Aim: find the strain along [100] under uniaxial stress at which Si7C (Pm) has a mean nearest-neighbour distance of 2.1311 Å, within 0.0010 Å. Calculations with MACE-MPA-0 in MACE 0.3.16. Available settings for the runs: -4.5, -3, -1.5 and 0 %. No other values can be run.

First run at 0 %: 2.1538 Å.

With the value too high, -3 % is taken next, since stretching a crystal usually moves its atoms apart. Obtained: 2.1386 Å.

The last two runs, joined by a straight line, put the target near -4.5 %. At -4.5 %, the nearest setting, the result is 2.1317 Å.

That meets the target 2.1311 Å within tolerance. Search stopped after three runs.